My aim was to find a crystal among 12 crystals of space group P4/mmm with a density of 4.49 g/cm³, allowing a deviation of 0.30 g/cm³. Each candidate was calculated separately with PET-OMat-S in UPET 0.3.1. The candidates and their known mean atomic mass are given in the following table.

```
candidate   mean atomic mass (u)
Al3Mo                         44
FeCo2Pd                       70
InAu                         156
Ag2AuPt3                     166
MnFe4Co2Pt                    74
WSeO2                         74
SrTi2PbS6                     58
FeCo2SnC                      61
ZrPbSeO2                      82
Nb5V4W                        85
TaNbRh6                      111
KPd2As2                       80
```

Among crystals of space group P4/mmm, a higher mean atomic mass mostly goes with a higher density, according to earlier results. This helped me decide which candidate to try. The search started with WSeO2, whose density turned out to be 6.56 g/cm³. This was too high, so I chose a crystal with a lower mean atomic mass next: SrTi2PbS6, whose mean atomic mass is 58 u. It gave 4.44 g/cm³. This crystal matches the target of 4.49 g/cm³ within the tolerance, which ended my search.